For Ga3TeS2 (single layer), the strain along the line at right angles to a shortest lattice vector under uniaxial stress is varied until the calculated minimum direct gap equals 2.33 eV within 0.01 eV. All runs use HSE06@PBE in GPAW. The crystal structures used here had previously been relaxed with PBE. Only the following settings can be evaluated: 0, +0.75, +1.5 and +3 %.

The first run, at 0 %, gives 2.39 eV.

With the first run at the limit of the range giving too high a value, the remaining settings all lie on one side of it. Of these, +1.5 % is taken next. The result is 2.26 eV.

The linear estimate based on the last two runs is approximately +0.69 %. The closest setting that can be used is +0.75 %, and it yields 2.33 eV.

This is within the tolerance of the target, and the search ends.